Using VASP with PBEsol, we search for the biaxial strain in the (001) plane that brings the volume per atom of HfTi3O8 (P2/m) to 10.75 Å³ within 0.01 Å³. The accessible settings are restricted to -1.5, -1, -0.5 and 0 %.

We start at 0 % and obtain 10.84 Å³. The value obtained so far is too high. It is known that stretching a crystal usually gives it more volume, so the search moves to −0.5 % and obtains 10.80 Å³. A straight line through the last two runs reaches the target at about −1.13 %. The nearest available setting, −1 %, gives 10.76 Å³. The search is complete after three runs, since this value matches the target within the tolerance.